## Searching crystals of three elements for a wanted maximum zone-centre phonon frequency without LO shift

The task is to find, among 12 crystals of three elements, a crystal with a maximum zone-centre phonon frequency without LO shift of 607 cm⁻¹ give or take 20 cm⁻¹. We work through the candidates one by one, using PBE+D3(BJ) in SIESTA.

For each candidate, the mean nearest-neighbour distance is already known from earlier calculations. The values are collected in the following table.

| candidate | structure | mean nearest-neighbour distance (Å) |
|---|---|---|
| AlGaO3 | R-3c | 1.865 |
| RbK5I6 | C2/m | 3.483 |
| Rb3BrCl2 | P-6m2 | 3.333 |
| MgZn6O7 | Imm2 | 1.987 |
| Zn3HgS4 | P-4m2 | 2.378 |
| BiClO | P4/nmm | 2.602 |
| BaSnO3 | cubic perovskite | 2.266 |
| LaAlO3 | R-3c | 2.031 |
| CdZnS2 | P-4m2 | 2.409 |
| Na2CuBr3 | P-3m1 | 2.820 |
| ZnCdO2 | Pmc2_1 | 2.039 |
| Ga2AsP | P3m1 | 2.402 |

Earlier results for crystals of three elements show that those with a larger mean nearest-neighbour distance mostly have a lower maximum zone-centre phonon frequency without LO shift. We use this to guide the choice among the candidates.

1. The search opens with Na2CuBr3, whose calculated maximum zone-centre phonon frequency without LO shift is 234 cm⁻¹.
2. The result is below the target. We therefore move to a smaller mean nearest-neighbour distance and try MgZn6O7 (1.987 Å), which gives 598 cm⁻¹.

This crystal matches the target of 607 cm⁻¹, so the search ends after two runs.